Problem: from 13 crystals of three elements, find a crystal with a longitudinal speed of sound of 8.67 km/s (tolerance 0.20 km/s). The longitudinal speed of sound is computed with PBEsol in VASP for one candidate at a time. Earlier calculations have already determined the volume per atom of each candidate. These values are listed here.

\begin{tabular}{lr}
\hline
candidate & volume per atom (Å³) \\
\hline
LiAgH2 (R-3m) & 10.1 \\
Si3GeO8 (Pmmm) & 8.3 \\
Hf3AlB8 (P6/mmm) & 9.4 \\
GeSnS2 (P4/mmm) & 21.5 \\
Mg3Zn2O5 (C2/m) & 9.5 \\
Ta2CdO6 (C2/m) & 13.3 \\
LaHfN2 (R-3m) & 13.9 \\
HfTaC2 (P4/mmm) & 11.5 \\
AlFeO3 (R32) & 9.2 \\
Al4PN3 (P3m1) & 12.5 \\
Y3Mg2In (P-3m1) & 26.0 \\
Al3CuPt (P3m1) & 15.3 \\
Lu2ZrB6 (R-3m) & 10.6 \\
\hline
\end{tabular}

For crystals of three elements, earlier results suggest that a larger volume per atom usually comes with a lower longitudinal speed of sound, so the choice follows that trend. For HfTaC2, chosen first, the result is 6.53 km/s. A candidate with a smaller volume per atom should bring the value up. The next one is Si3GeO8, whose volume per atom is 8.3 Å³, and it gives 10.50 km/s. Linear estimate from the last two results: the target should lie at a volume per atom near 9.8 Å³. The closest remaining candidate is LiAgH2, with 10.1 Å³. Its result is 3.72 km/s. A straight line through the last two results puts the target at a volume per atom of about 8.8 Å³. Of the remaining candidates, AlFeO3 comes nearest (9.2 Å³) and gives 8.62 km/s. Since this value is within the tolerance of the target, the crystal is the one sought, found after four runs.